**Formation energy of WMoSe4 (single layer) as a function of share of Se replaced by S**

At which share of Se replaced by S does WMoSe4 (single layer) reach a formation energy of -0.74 eV/atom, within 0.01 eV/atom? This is determined by calculations with PBE in VASP 6.6.1. The permitted settings are 0, 25, 50, 75 and 100 %. No other values can be requested.

The search starts at 100 %, which gives -0.86 eV/atom. Result of the first run, at an extreme setting: too low. Settings on one side are therefore excluded, and 50 % is run next. It gives -0.74 eV/atom. This value meets the target within the tolerance, and the search is finished after two runs.